# Searching among crystals that contain niobium for a crystal with a chosen formation energy

Target for this search: a formation energy of 0.5245 eV/atom, within 0.0600 eV/atom, among 12 crystals that contain niobium. Candidates are calculated in turn with r2SCAN+SOC in the unnamed code. Known values of mean atomic mass for the candidates are collected below.

\begin{tabular}{lr}
\hline
candidate & mean atomic mass (u) \\
\hline
Nb4WC2N3 (P-6m2) & 62.15 \\
NbCu (NiAs type) & 78.23 \\
TaNb5 (F-43m) & 107.58 \\
TiNb2WC4 (P3m1) & 58.20 \\
Nb2CN (Pmmn) & 52.96 \\
Ta2Nb2CN3 (P3m1) & 75.22 \\
Nb4V2C3 (P-3m1) & 56.62 \\
Nb2Mo2CN3 (P3m1) & 53.97 \\
Nb5MoN6 (P-6m2) & 53.71 \\
Nb3Mo (Fm-3m) & 93.67 \\
TaNbN2 (Pmm2) & 75.47 \\
Ti3NbN4 (Pmmm) & 36.57 \\
\hline
\end{tabular}

In earlier results for crystals that contain niobium, mean atomic mass and formation energy mostly rise together: a higher mean atomic mass goes with a higher formation energy. This guides the choice.

The first candidate is TiNb2WC4, with a formation energy of -0.1698 eV/atom. Too low. Next is NbCu, whose mean atomic mass of 78.23 u is higher, with a result of 0.5601 eV/atom. With this result the crystal that was looked for has been found.